Finding which of the 14 crystals of four elements has an effective electron mass of 0.292 mₑ, within 0.020 mₑ, meant calculating the candidates one after the other, which I did with WC in ABINIT 10.8.3. For the structures, I took the ones previously relaxed with PBEsol.

Earlier calculations give the minimum direct gap for every candidate, and I have collected these in the following table.

| candidate | minimum direct gap (eV) |
|---|---|
| HfSnPb2O6 (P4/mmm) | 2.431 |
| ZrTiPb2O6 (R3m) | 2.734 |
| Y2ScInN4 (P4mm) | 0.350 |
| GaInCu2O4 (P-3m1) | 0.938 |
| Mg2HfSnO6 (P4/mmm) | 1.260 |
| Mg2Cd2Te3Se (Fmm2) | 1.321 |
| Ba2ZrSnO6 (P4/mmm) | 3.544 |
| RbLiMgF4 (P4/mmm) | 5.688 |
| Y2ScGaN4 (P4mm) | 0.297 |
| AlGaAsP (Pmm2) | 1.314 |
| CaHfSO2 (P4/mmm) | 2.732 |
| RbGeI2Br (Cm) | 0.753 |
| Ba2ZrTiO6 (Amm2) | 3.060 |
| ScGa2InO6 (P3m1) | 1.940 |

The choice was guided by earlier results for crystals of four elements, where those with a larger minimum direct gap mostly also have a larger effective electron mass. The first candidate was Ba2ZrTiO6, with an effective electron mass of 0.666 mₑ. This was too high, which called for a smaller minimum direct gap. I chose Mg2HfSnO6 at 1.260 eV, and the result was 0.255 mₑ. A linear estimate from the last two results gives a minimum direct gap of roughly 1.422 eV, so I took Mg2Cd2Te3Se, the nearest of those left at 1.321 eV, and got 0.120 mₑ. Contrary to the rule of thumb, Mg2Cd2Te3Se took the value further from the target, which shows that the minimum direct gap does not decide everything. The search went on nonetheless. Being too low, the result pointed to a crystal with a larger minimum direct gap. That was HfSnPb2O6, at 2.431 eV, with a result of 0.282 mₑ. That makes this crystal the one being looked for, and the search stops here.